Among 13 films with (010) faces, a crystal with an ionisation energy of 4.797 eV, to within 0.100 eV, was sought. Candidates were calculated one after another with HSE06@PBE, using GPAW 26.7.0. The calculations used structures that had previously been relaxed with PBEsol.

The table below gives the band gap of every candidate, as known from previous calculations.

| candidate | crystal structure | film | band gap (eV) |
|---|---|---|---|
| RbInBr4(010) | P2_1/c | 3.6 Å | 3.557 |
| Cd2SnO4(010) | Pbam | 14.9 Å | 1.896 |
| Al3Ga2P4N(010) | Cm | 3.7 Å | 3.121 |
| SiGe(010) | Imm2 | 5.9 Å, H-capped | 2.101 |
| AlH3(010) | Pnnm | 11.0 Å | 3.973 |
| Pb2Bi2Te5(010) | Cm | 12.7 Å | 1.371 |
| Si3Ge(010) | Imm2 | 12.8 Å, H-capped | 1.149 |
| PbCl2(010) | Pnma | 6.7 Å | 3.618 |
| SnS(010) | Pnma | 8.1 Å | 1.671 |
| BaSrI2F2(010) | P2_1/m | 4.6 Å | 5.382 |
| SrCa3O4(010) | C2/m | 5.2 Å | 2.779 |
| YNbO4(010) | C2/c | 16.4 Å | 5.313 |
| ZnCd3HgTe5(010) | Cm | 4.5 Å | 2.569 |

Earlier results for films with (010) faces showed that those with a larger band gap mostly had a higher ionisation energy, and this guided the choice of candidates.

The first candidate was Cd2SnO4(010), whose ionisation energy came out as 7.117 eV. As the value exceeded the target, the next candidate was Si3Ge(010), whose band gap was smaller at 1.149 eV. The result was 4.737 eV. The search concluded with Si3Ge(010), whose value of 4.737 eV met the target.